Adjustment of the ionisation energy of WMoSe4 (Pmmn) by variation of number of layers

For WMoSe4 (Pmmn), the number of layers was sought at which the ionisation energy equals 4.87 eV to within 0.01 eV, using the unnamed code with PBE+D3(BJ). The runs are restricted to the settings 1, 2, 3 and 5 layers.

Starting at 1 layer gave 5.17 eV. The first run was made at the extreme end of the available settings, and its result was too high. Only settings on one side therefore remain, and 2 layers was taken next. It gave 4.99 eV. Since the target was approached but not reached, the setting was taken further to 3 layers, where 4.91 eV was obtained. This moved towards the target without reaching it. Continuing in the same direction, 5 layers gave 4.87 eV. The required value of 4.87 eV is reproduced within the tolerance. No further settings were tried.